# A target formation energy among crystals with the spinel structure

The search covers 9 crystals with the spinel structure. Target: a formation energy of -2.619 eV/atom, within 0.070 eV/atom. Each candidate is calculated in turn, with PBEsol in Quantum ESPRESSO 7.5.

Known values of the volume per atom, from earlier calculations, are as follows:

| candidate | volume per atom (Å³) |
|---|---|
| Na2MoO4 | 13.4 |
| Rb2MoO4 | 19.2 |
| CaCo2Se4 | 20.7 |
| MnIn2O4 | 13.0 |
| Cr2CdSe4 | 21.8 |
| K2MoO4 | 17.2 |
| MnAl2O4 | 9.8 |
| Li2MoO4 | 10.5 |
| Na2LiF4 | 13.1 |

For crystals with the spinel structure, volume per atom and formation energy tend to rise together. Earlier results show a larger volume per atom mostly paired with a higher formation energy. This steers the choice.

First up: Cr2CdSe4, with a calculated formation energy of -0.506 eV/atom. The result is too high. Next is MnAl2O4, with a smaller volume per atom (9.8 Å³). It gives -2.613 eV/atom. This is the crystal sought. The search ends after two runs.